Among 10 crystals of two elements, we look for one whose band gap comes to 3.059 eV, with a tolerance of 0.100 eV. We compute the band gap candidate by candidate, using HSEsol in the unnamed plane-wave code. For the geometry, we rely on a prior relaxation with PBEsol.

Each candidate comes with a known mean atomic mass, listed in the table below.

```
candidate    structure  mean atomic mass (u)
InAu2           I4/mcm                 169.6
ZrSe2         fluorite                  83.1
Ta2O5             Pmm2                  63.1
Y4Se3             R-3m                  84.6
Si3Ge              R3m                  39.2
Ni3N            P6_322                  47.5
Co3O4            Fd-3m                  34.4
Nb2Au3          I4/mmm                 155.3
Si3N4            I-43d                  20.0
GaSb       zinc blende                  95.7
```

The choice follows a trend from earlier results. In crystals of two elements, the band gap is mostly smaller when the mean atomic mass is higher. The first candidate is Nb2Au3, and its band gap is 0.000 eV. Because the result is too low, we move to a lower mean atomic mass and choose ZrSe2 (83.1 u). Its result is 0.000 eV. The value falls short of the target. We therefore try Si3N4, which has a lower mean atomic mass of 20.0 u, and obtain 5.399 eV. We fit a straight line to the last two results and obtain a mean atomic mass of about 47.3 u for the target. The closest remaining candidate, Ni3N with 47.5 u, gives 0.000 eV. From a linear estimate based on the last two results, we expect the target near a mean atomic mass of 31.9 u. The nearest remaining candidate is Co3O4, at 34.4 u, which yields 2.991 eV. The result falls within the tolerance, so this is the crystal the search is after.